Among 8 crystals of space group R-3m that contain fluorine, which one has a maximum zone-centre phonon frequency without LO shift of 494 cm⁻¹, within 5 cm⁻¹? I find out with PET-OMat-S calculations in UPET, one crystal at a time.

For each candidate, the mean nearest-neighbour distance is known from earlier work, and I collect the values in the following table.

```
candidate    mean nearest-neighbour distance (Å)
SrCoF6                                      1.92
Zr2HfCrF12                                  2.05
LuOF                                        2.27
ScOF                                        2.18
CaCoF6                                      1.90
K4MnPtF12                                   2.14
YOF                                         2.33
Cs4MnNi3F12                                 2.26
```

To pick candidates, I rely on what earlier results show for crystals of space group R-3m that contain fluorine: those with a larger mean nearest-neighbour distance mostly have a lower maximum zone-centre phonon frequency without LO shift. The first candidate is YOF, and its maximum zone-centre phonon frequency without LO shift comes out as 471 cm⁻¹. Too low. The next candidate should have a smaller mean nearest-neighbour distance, so I pick LuOF (2.27 Å), which gives 496 cm⁻¹. This is the crystal I was after, which ends the search.